## A target degree of spin polarisation near the Fermi level among crystals that contain silicon

Which of these 10 crystals that contain silicon reaches a degree of spin polarisation near the Fermi level of 16.43 %, within 2.00 %? We find out by running rSCAN in VASP 6.6.1 on one candidate after another. The crystal structures had been relaxed beforehand, using PBEsol.

Each candidate's mean atomic mass is known in advance, and the table lists it.

| candidate | mean atomic mass (u) |
|---|---|
| CrFeSi2 (P2_1) | 41 |
| MnNi2Si (Heusler) | 50 |
| Zr2VRu3Si3 (Amm2) | 69 |
| VSiSnC (P3m1) | 52 |
| TiSiSnC (Pmm2) | 52 |
| NbFeCoSi (F-43m) | 59 |
| VNi2Pd3SiGe2 (Pm) | 73 |
| Ti3Co3SiGe2 (P-62m) | 55 |
| CoSi (CsCl type) | 44 |
| Ni2ReSi (Heusler) | 83 |

We can use a trend from earlier results. For crystals that contain silicon, the degree of spin polarisation near the Fermi level is mostly lower where the mean atomic mass is higher. We begin with MnNi2Si, which gives 24.70 %. Above the target, so we choose Ti3Co3SiGe2, whose mean atomic mass of 55 u is higher, and obtain 16.37 %. This crystal meets the target, and we stop after two runs.